### Searching crystals that contain ruthenium for a chosen density of states near the Fermi level

Candidate by candidate, WC calculations in SIESTA 5.4.2 test 16 crystals that contain ruthenium for a density of states near the Fermi level within 0.04 states/eV per atom of 0.26 states/eV per atom. The atomic positions and cell shapes are relaxed beforehand with PBE.

For each candidate, the table lists the mean atomic mass, which is known beforehand.

| candidate | structure | mean atomic mass (u) |
|---|---|---|
| ZrRuPb2O6 | C2/m | 70.3 |
| Ba2ZrRuO6 | Fm-3m | 56.3 |
| CoPtRuSi6 | Imm2 | 58.2 |
| Pd2RuMo3Si3 | P3m1 | 76.2 |
| Al2CoCuRu2 | Cmmm | 63.1 |
| AlInCo4Ru2 | R-3m | 72.5 |
| NaRu2BiO6 | P4mm | 53.0 |
| BaSrRu2O6 | P4/mmm | 52.3 |
| NaRu2BiO6 | R3 | 53.0 |
| Co3Cu5Ru2 | P-6m2 | 69.7 |
| NiRu | R-3m | 79.9 |
| Ni3Ru4 | C2/m | 82.9 |
| NbRuCN | P3m1 | 55.0 |
| Ti2NbRu4Mo | Pmmm | 86.1 |
| MnRu3 | Cmmm | 89.5 |
| ZrRuSi | P-62m | 73.5 |

Earlier results for crystals that contain ruthenium show that those with a higher mean atomic mass mostly have a higher density of states near the Fermi level as well. This trend guides the choice of candidates. Ni3Ru4 goes first, with a density of states near the Fermi level of 1.13 states/eV per atom. Since the value lies above the target, we choose Ba2ZrRuO6 for its lower mean atomic mass, 56.3 u. Its result is 0.27 states/eV per atom. This crystal fits the target, and the search finishes after two runs.